The task is to find, among 10 crystals of space group P-4m2 that contain nitrogen, a crystal with a band gap of 0.522 eV, to within 0.080 eV, calculating one candidate at a time with PBEsol in FLEUR MaX-R8.1. The table below gives the mean atomic mass, which we already have for each candidate.

| candidate | mean atomic mass (u) |
|---|---|
| ScGaN2 | 35.7 |
| ScInN2 | 46.9 |
| YInN2 | 57.9 |
| Pt2NCl | 109.9 |
| B2PN | 16.7 |
| Pt2IN | 132.8 |
| Ga2SbN | 68.8 |
| LiAgPbN2 | 70.0 |
| KVCuN2 | 36.3 |
| ScAlN2 | 25.0 |

We lean on earlier results for crystals of space group P-4m2 that contain nitrogen here, which show that those with a higher mean atomic mass mostly have a smaller band gap. We start with Pt2NCl, and its band gap comes out as 0.000 eV. We're below the target, so we pick LiAgPbN2, whose mean atomic mass of 70.0 u is lower. That gives 0.000 eV. Since that is too low, ScInN2, with a lower mean atomic mass of 46.9 u, is next. Result: 1.258 eV. The linear estimate from the last two results is a mean atomic mass of about 60.4 u. Of those left, YInN2 is nearest, with 57.9 u, and it comes out at 0.538 eV. That matches the target of 0.522 eV, so this is the crystal the search was after.